Selecting one of the bismuth-doped crystals by its change in volume per atom

This experiment searches 11 bismuth-doped crystals for a change in volume per atom of 5.4 %, with a tolerance of 0.1 %. The change in volume per atom of each candidate is obtained separately with PBEsol in GPAW. The candidates and their distance to the site's neighbours, as obtained in earlier calculations, are set out below.

```json
[
  {"candidate": "SrAlSi", "crystal structure": "P-6m2", "defect": "Bi-doped, cell of 24 atoms", "mean distance to neighbours (Å)": 2.6942},
  {"candidate": "Cd4Te3Se", "crystal structure": "P-43m", "defect": "Bi-doped, cell of 32 atoms", "mean distance to neighbours (Å)": 2.8116},
  {"candidate": "CaH2", "crystal structure": "Pnma", "defect": "Bi-doped, cell of 24 atoms", "mean distance to neighbours (Å)": 2.4789},
  {"candidate": "Li2Cu2TeSe", "crystal structure": "P4mm", "defect": "Bi-doped, cell of 24 atoms", "mean distance to neighbours (Å)": 2.7758},
  {"candidate": "ZnHgSiSe4", "crystal structure": "I-4", "defect": "Bi-doped, cell of 35 atoms", "mean distance to neighbours (Å)": 2.7311},
  {"candidate": "SiGe3", "crystal structure": "Cm", "defect": "Bi-doped, cell of 36 atoms", "mean distance to neighbours (Å)": 2.6950},
  {"candidate": "Cu3SbSe4", "crystal structure": "I-42m", "defect": "Bi-doped, cell of 32 atoms", "mean distance to neighbours (Å)": 2.7360},
  {"candidate": "Te", "crystal structure": "P3_221", "defect": "Bi-doped, cell of 27 atoms", "mean distance to neighbours (Å)": 3.0111},
  {"candidate": "Mg2TiSiO6", "crystal structure": "R3", "defect": "Bi-doped, cell of 40 atoms", "mean distance to neighbours (Å)": 2.1802},
  {"candidate": "Li2HfPbSe4", "crystal structure": "Pmm2", "defect": "Bi-doped, cell of 32 atoms", "mean distance to neighbours (Å)": 2.7922},
  {"candidate": "PdPtS2", "crystal structure": "Pmm2", "defect": "Bi-doped, cell of 32 atoms", "mean distance to neighbours (Å)": 2.6656}
]
```

The choice is guided by earlier results for bismuth-doped crystals: in most of them, a larger distance to the site's neighbours is accompanied by a smaller change in volume per atom.

1. The calculation of Bi-doped Li2Cu2TeSe, as first candidate, yields 0.3 %.
2. This is too low, so a crystal with a smaller distance to the site's neighbours is taken next: Bi-doped Mg2TiSiO6, with 2.1802 Å. It gives 5.4 %.

Bi-doped Mg2TiSiO6 meets the target of 5.4 % with 5.4 %, after two runs.